We look for a crystal with a net spin moment per atom of 1.088 μB, give or take 0.060 μB, among 15 crystals of space group Pmm2. The calculations use r2SCAN in VASP 6.6.1 and are done for one candidate at a time. The structures were not relaxed with the same method: that step was done earlier with PBE.

The table below lists the density of states near the Fermi level for each candidate, taken from earlier calculations.

```
candidate,DOS within 0.2 eV of the Fermi level (states/eV per atom)
CoNiCu2,0.7
Ba2NbFeO6,0.1
Fe2CoNi3Pd2,0.5
Co2NiAg,0.9
FeCoNi2,0.9
Co2NiPd,1.0
CoNiSi2,0.2
KTiTeO,0.2
Zr2HfVN4,0.3
ZnFeNiAu,0.6
Co2NiCu,0.9
TaFePb2O6,0.1
MnCo2Au,0.8
FeCo3,1.1
Co2NiRh,0.8
```

For crystals of space group Pmm2, earlier results suggest that the net spin moment per atom tends to be larger when the density of states near the Fermi level is higher. We let this guide the search.

1. Starting with Co2NiPd, we find a net spin moment per atom of 1.217 μB.
2. Since the value is too high, we look for a lower density of states near the Fermi level. Co2NiAg, at 0.9 states/eV per atom, gives 1.113 μB.

We have found the crystal we were looking for, which ends the search.